At what biaxial strain in the (010) plane does the mean nearest-neighbour distance of FeNiP (Pm) reach 2.194 Å, to within 0.003 Å? We answer this with calculations using PET-OMat-S in UPET. We can carry out runs at -2, -1, 0, +1 and +2 % and at no other settings.

Our first calculation is made at 0 %. It gives 2.222 Å. So far the value is too high. Physics gives a clear hint here: stretching a crystal usually moves its atoms apart. Following that hint, we move to -1 % and obtain 2.208 Å. By a straight-line estimate from the two latest runs, we need about -2.0 %. The closest setting is -2 %, which gives 2.193 Å. This result lies within the tolerance, which completes the search.